### Searching crystals that contain titanium for a given transverse speed of sound

This search goes through 11 crystals that contain titanium for a transverse speed of sound of 3.71 km/s, within 0.10 km/s. PBEsol calculations in Quantum ESPRESSO 7.5 treat one candidate at a time. Known values of the volume per atom, from earlier calculations:

```
candidate,volume per atom (Å³)
TiNb3H8 (Pm-3m),7.50
TiMo (CsCl type),15.26
MgTiN2 (I-42d),12.39
HfTi3CN3 (Pm-3m),10.04
Ba2TiSnO6 (P4mm),13.45
TiBe (CsCl type),12.28
Ti2N2O (Cmc2_1),16.24
MgTiB4 (Pmmm),8.83
Ti2FeCo (Heusler),12.56
TiPdSn (half-Heusler),19.18
TiRu4Si3 (Im-3m),12.62
```

Earlier results for crystals that contain titanium suggest that a larger volume per atom usually comes with a lower transverse speed of sound. The search uses this.

First: TiBe. Result: 4.49 km/s.

Since the value is too high, Ba2TiSnO6 is tried next for its larger volume per atom of 13.45 Å³. It gives 3.77 km/s.

The result lies within the tolerance, so this is the crystal being sought.